Which of 11 crystals of the Cu3Au type has a Fermi velocity of 4.47 ×10⁵ m/s, within 0.10 ×10⁵ m/s? Candidates are calculated one by one with MS-B86bl in VASP 6.6.1.

For each candidate, earlier calculations have already given the mean nearest-neighbour distance:

| candidate | mean nearest-neighbour distance (Å) |
|---|---|
| VCo3 | 2.46 |
| Fe3Mo | 2.54 |
| TiIr3 | 2.71 |
| PtRu3 | 2.69 |
| VMn3 | 2.51 |
| TaFe3 | 2.58 |
| VRu3 | 2.67 |
| Co3Pt | 2.58 |
| Fe3Pt | 2.63 |
| Al3Pt | 2.77 |
| NbFe3 | 2.58 |

Among crystals of the Cu3Au type, those with a larger mean nearest-neighbour distance mostly have a higher Fermi velocity, according to earlier results. The choice follows that.

First up: Co3Pt. Result: 4.23 ×10⁵ m/s. Below target, so Fe3Pt is chosen for its larger mean nearest-neighbour distance of 2.63 Å. It yields 3.14 ×10⁵ m/s. The rule of thumb fails for Fe3Pt, whose result drifted from the target. More than mean nearest-neighbour distance is at work. To bring the value up, the next candidate has a larger mean nearest-neighbour distance: TiIr3 (2.71 Å). It returns 4.84 ×10⁵ m/s. Joining the last two results by a straight line points to a mean nearest-neighbour distance of roughly 2.69 Å. PtRu3 lies nearest with 2.69 Å and yields 6.28 ×10⁵ m/s. Against the tendency, PtRu3 landed further from the target. Clearly mean nearest-neighbour distance alone does not decide. To bring the value down, the next candidate has a smaller mean nearest-neighbour distance: VRu3 (2.67 Å). It returns 4.50 ×10⁵ m/s. The search ends here, after five runs. This crystal is the one sought.